## Search over the pressure for a target maximum zone-centre phonon frequency without LO shift of AlCuO2 (P6_3/mmc)

The question addressed here was at which pressure the maximum zone-centre phonon frequency without LO shift of AlCuO2 (P6_3/mmc) would equal 852.4 cm⁻¹ to within 3.0 cm⁻¹. It was answered with PBEsol calculations in VASP. The grid of settings comprised 0, 4, 8 and 12 GPa only.

The initial setting was 8 GPa, giving 871.3 cm⁻¹. A second run was needed to determine the direction, because the value was too high. At 12 GPa it gave 888.3 cm⁻¹.

According to a linear estimate based on the last two runs, the target lay at about 3.6 GPa. The next run was therefore made at 4 GPa, giving 853.3 cm⁻¹. This was within the tolerance, and the search ended.